## Finding the pressure that gives LaScAl2O6 (P4/mmm) a chosen density

Our task is to find the pressure for which the density of LaScAl2O6 (P4/mmm) comes to 5.48 g/cm³, allowing a deviation of 0.02 g/cm³. The calculations are done with PBE in VASP. The calculations can only be run at the following settings: 0, 5, 10 and 20 GPa.

At 0 GPa, the starting point, the calculation yields 5.34 g/cm³. The result so far is too low. Since pressure raises the density, the next setting should lie on the side that corrects this, so we ran 10 GPa, which gave 5.59 g/cm³. Drawing a straight line through the last two results, we expect the target near 5.6 GPa. We take the closest setting we can, 5 GPa, and get 5.47 g/cm³. That is close enough to the target of 5.48 g/cm³, and no further runs were needed. In total the search took three runs.